Finding the biaxial strain in the (110) plane that sets the density of RhO2 (rutile)

Here the biaxial strain in the (110) plane is varied until the density of RhO2 (rutile) lies within 0.020 g/cm³ of 7.361 g/cm³. Every run uses PET-MAD-S 1.6 and the program UPET. We are restricted to the settings -4.5, -3, -1.5 and 0 %, since runs are possible at these and at no others.

The first run, at 0 %, gives 7.192 g/cm³. As the current value is too low and stretching a crystal usually lowers its density, the search moves to -1.5 %. This gives 7.348 g/cm³. This is within the tolerance, so the search stops here.